In this example we search among 9 films with (001) faces that contain fluorine. The goal is an electron affinity of 0.800 eV, within 0.200 eV. We run PBE calculations in GPAW, one candidate after another.

We already know the mean nearest-neighbour distance for every candidate from earlier calculations. Here they are.

| candidate | crystal structure | film | mean nearest-neighbour distance (Å) |
|---|---|---|---|
| HfNF(001) | P-1 | 5.3 Å | 2.0301 |
| Cs2CdF4(001) | I4/mmm | 7.4 Å | 2.5064 |
| MgF2(001) | Pa-3 | 10.0 Å | 1.9831 |
| NaF(001) | rock salt | 9.4 Å | 2.3407 |
| K3Ag2F5(001) | – | 14 Å, Ag at the surface | 2.5483 |
| CuAgF4(001) | P2_1/c | 11.4 Å | 1.9131 |
| KF(001) | rock salt | 13.5 Å | 2.6884 |
| NaMnF4(001) | P2_1/c | 11.2 Å | 1.9309 |
| Rb2K3F5(001) | – | 14 Å, Rb at the surface | 2.7077 |

The mean nearest-neighbour distance is a good guide here. For films with (001) faces that contain fluorine, earlier results show that a larger mean nearest-neighbour distance mostly means a smaller electron affinity. We choose candidates with this in mind. Let us begin with NaF(001). Its electron affinity is 1.174 eV. The value lies above the target. The next candidate should have a larger mean nearest-neighbour distance. Cs2CdF4(001) has 2.5064 Å, and it gives 1.431 eV. With Cs2CdF4(001), we got further from the target. The rule of thumb did not work here. Other things besides the mean nearest-neighbour distance matter. The search goes on. To bring the value down, a larger mean nearest-neighbour distance was needed. K3Ag2F5(001), at 2.5483 Å, was calculated and returned 4.466 eV. The result for K3Ag2F5(001) is a surprise. It lies further from the target, although the mean nearest-neighbour distance suggested otherwise. The mean nearest-neighbour distance is not the only factor. The search continues. Being above the target, this result points to a crystal with a larger mean nearest-neighbour distance. Rb2K3F5(001), whose mean nearest-neighbour distance is 2.7077 Å, gives 0.700 eV. This crystal fits. The search is over.